At what biaxial strain in the (11-20) plane does the mean nearest-neighbour distance of SiO2 (P6_222) come to 1.613 Å, within 0.001 Å? To find out, we ran PET-MAD-S 1.6 calculations in UPET 0.3.1 at several settings. Only the settings -2, -1, 0, +1 and +2 % are available for runs, so the search is limited to these.

The search begins at +2 %, where the value is 1.616 Å. Our current value is too high. Physics points the way here: stretching a crystal usually moves its atoms apart. Following that, we moved to 0 % and obtained 1.609 Å.

A linear estimate based on the last two runs suggests about +1.1 %, so the next run is at +1 %, which comes out at 1.612 Å. The result is within the tolerance, which completes the search after three runs.